## The share of Al replaced by Ga that gives AlN (wurtzite) a chosen band gap

The target is a band gap of 2.0 eV for AlN (wurtzite), within 0.1 eV. The setting to vary is share of Al replaced by Ga. Each run uses PBE+D3(BJ) in SIESTA 5.4.2. The crystal structures were relaxed beforehand with PBEsol. The settings at which a calculation may be performed are restricted to 0, 25, 50, 75 and 100 %.

The search begins at 50 %. There the value is 3.0 eV. Too high so far. One point cannot show the trend. The next run is at 25 %, and it gives 3.5 eV.

Draw a straight line through the last two results. It meets the target near 100 %. The closest setting is 100 %, which gives 2.0 eV. This is within the tolerance. The search ends here.